### Which of the films that contain arsenic has the electron affinity we are after

Among 9 films that contain arsenic, I looked for one with an electron affinity of 3.503 eV, within 0.030 eV, calculating one at a time with PBE in GPAW 26.7.0. For the geometries, I used structures relaxed with PBEsol.

I have listed the band gap for every candidate below, as known from earlier calculations.

| candidate | crystal structure | film | band gap (eV) |
|---|---|---|---|
| Al2GaAs2P(11-20) | P3m1 | 5.9 Å | 0.329 |
| Mg5Si5Sb2As8(11-20) | – | 10 Å, Sb at the surface | 0.317 |
| Ga3As2P(10-10) | – | 10 Å, P at the surface | 1.221 |
| AlIn5As6(010) | Cm | 12.7 Å | 0.788 |
| Ga2In2SbAsP2(11-20) | – | 8 Å, Sb at the surface | 1.311 |
| CdGeAs2(110) | I-42d | 16.8 Å | 0.567 |
| AlGaSbAs(11-20) | P3m1 | 8.3 Å | 1.035 |
| Ga2InAs3(110) | Cmc2_1 | 4.0 Å | 1.932 |
| GaIn2AsP2(010) | Imm2 | 12.3 Å | 0.966 |

For films that contain arsenic, previous results suggest that the band gap and the electron affinity mostly move in opposite directions. Candidates with a larger band gap should therefore have a smaller electron affinity, and I chose on that basis.

First up was GaIn2AsP2(010), with a result of 4.005 eV.

With the result too high, Ga2In2SbAsP2(11-20) came next because of its larger band gap (1.311 eV). It gave 3.700 eV.

To bring the value down, I chose Ga2InAs3(110), with a larger band gap of 1.932 eV, and it gave 3.493 eV.

That puts it within the tolerance, so I stopped the search with this crystal.